## Screening selenium-doped crystals by change in volume per atom

The question for this part of the work was which of 10 selenium-doped crystals reaches a change in volume per atom of 0.543 %, within 0.080 %. We answered it with PBEsol calculations in the unnamed plane-wave code, one candidate after another. Previous calculations provide the distance to the site's neighbours for all candidates, which are summarised in the table that follows.

| candidate | crystal structure | defect | mean distance to neighbours (Å) |
|---|---|---|---|
| Al2Ga3As5 | R3m | Se-doped, cell of 40 atoms | 2.562 |
| GaIn3Sb2As2 | Pm | Se-doped, cell of 32 atoms | 2.879 |
| CdSnAs2 | P-4m2 | Se-doped, cell of 32 atoms | 2.723 |
| FeP | Pnma | Se-doped, +4.5% biaxial strain in the (001) plane, cell of 32 atoms | 2.368 |
| La3Au3Bi4 | I-43d | Se-doped, cell of 40 atoms | 2.877 |
| Ba3SiO5 | I4/mcm | Se-doped, cell of 36 atoms | 2.224 |
| MgTe | NiAs type | Se-doped, cell of 48 atoms | 2.830 |
| Ga2InAs3 | Cm | Se-doped, +0.8% biaxial strain in the (10-10) plane, cell of 24 atoms | 2.596 |
| In7Sb2As5 | C2/m | Se-doped, cell of 28 atoms | 2.880 |
| MnHg2S3 | I-4m2 | Se-doped, cell of 24 atoms | 2.553 |

Within selenium-doped crystals, earlier results show the distance to the site's neighbours and the change in volume per atom moving in opposite directions for the most part, with a larger distance to the site's neighbours mostly meaning a smaller change in volume per atom, and this informed the order of the search.

1. The search opened with Se-doped MnHg2S3, which gave 1.177 %.
2. This is too high, so we turned next to a crystal with a larger distance to the site's neighbours, namely Se-doped Ga2InAs3, whose distance to the site's neighbours is 2.596 Å. It gave 1.150 %.
3. That was higher than wanted, so the search continued with Se-doped CdSnAs2, which has a larger distance to the site's neighbours at 2.723 Å. Its result was 0.557 %.

With this result the sought crystal had been found, and no further candidates were examined.